The aim was to find, among 12 crystals of three elements, one whose transverse speed of sound is 3.03 km/s to within 0.05 km/s. I used SevenNet-0 in SevenNet 0.13.0 and calculated one candidate at a time.

The known mean atomic mass of the candidates is as follows.

```
candidate,structure,mean atomic mass (u)
WMoN2,Pmm2,77
InAuO3,C2/c,72
Hf2CO,P-3m1,96
Hf2SN2,P-3m1,83
In2BiAs,P-4m2,128
Co3Ag5Ru2,P-6m2,92
V3AlO6,R3,28
Sr3PbF8,Pm-3m,52
AlCuPd2,Pmma,76
GaInAs2,P-4m2,84
TiSiO4,F-43m,23
TiCoSb,half-Heusler,76
```

For crystals of three elements, earlier results indicate that a higher mean atomic mass mostly goes with a smaller value of transverse speed of sound, and I chose the candidates with this in mind.

1. I started with AlCuPd2, which gives 1.75 km/s.
2. Since the result is too low, the next candidate has a lower mean atomic mass. I chose TiSiO4 (23 u), which gives 3.63 km/s.
3. The result lies above the target, so the next candidate was Sr3PbF8, with a higher mean atomic mass of 52 u. Its result is 2.37 km/s.
4. The linear estimate from the last two results is a mean atomic mass of about 37 u. Among the remaining crystals, V3AlO6 with 28 u is nearest, and its result is 3.04 km/s.

This crystal is the one I was looking for.